### Finding the biaxial strain in the (001) plane at which TaGa3 (I4/mmm) reaches a chosen volume per atom

This part asks at which biaxial strain in the (001) plane the volume per atom of TaGa3 (I4/mmm) comes to 16.24 Å³, with a tolerance of 0.04 Å³. To answer this, calculations were run with PBE in SIESTA. Only a fixed set of settings is available for the runs, namely -1.2, 0, +1.2 and +2.4 %.

A first run is made at +2.4 %, and it gives 16.81 Å³.

Because stretching a crystal usually gives it more volume, and the value at this point is too high, it makes sense to move to 0 %. This run gave 16.23 Å³.

This is within the tolerance of the target, so the search ends here.